For SnSiO4 (Pmmm), the pressure is sought at which the minimum direct gap equals 3.5 eV within a tolerance of 0.1 eV. The minimum direct gap is calculated with r2SCAN using VASP. Calculations are available only at 0, 5, 10 and 20 GPa.

At 0 GPa, the starting point, the calculation gives 2.6 eV. A value that is too low at the very edge of the range leaves only one direction open. Accordingly, 5 GPa is tried next, with a result of 2.8 eV.

A linear estimate from the last two runs places the target at about 22.5 GPa. The run is made at 20 GPa, the nearest available setting, and gives 3.5 eV. This satisfies the tolerance. The search therefore ends, having required three runs in total.